There are 9 crystals that contain phosphorus to choose from, and the target is a density of 6.2 g/cm³, within 0.3 g/cm³. Each candidate gets its own MACE-MPA-0 calculation in MACE.

The mean atomic mass of every candidate is already known and is listed below.

| candidate | structure | mean atomic mass (u) |
|---|---|---|
| TaNbWP3 | P3m1 | 91.77 |
| Ru2AsP | Pmc2_1 | 77.01 |
| Si3P4 | Fd-3m | 29.74 |
| TaNb3P4 | Pmm2 | 72.95 |
| ScP2 | P6/mmm | 35.63 |
| MnCo4W3P4 | Pm | 80.51 |
| Al4As3PO16 | I-4 | 25.82 |
| NaSrP | P-62m | 47.19 |
| AlGa4P2N3 | R3m | 40.98 |

Among crystals that contain phosphorus, a higher mean atomic mass has mostly gone together with a higher density in earlier results, and that pattern guides the search.

Starting with TaNbWP3, the calculation gives 10.1 g/cm³.

Since the value is above the target, NaSrP follows, its mean atomic mass of 47.19 u being lower. It returns 3.1 g/cm³.

A straight line through the last two results puts the target at a mean atomic mass of about 66.93 u. Of the candidates left, TaNb3P4 comes nearest (72.95 u), and it gives 7.8 g/cm³.

After three runs, the search ends without a match. Judging by the results so far and the rule that steered the search, the crystal being sought should have a mean atomic mass between 47.19 u and 72.95 u, yet none of the untried candidates falls in that range. The nearest result came from TaNb3P4, at 7.8 g/cm³.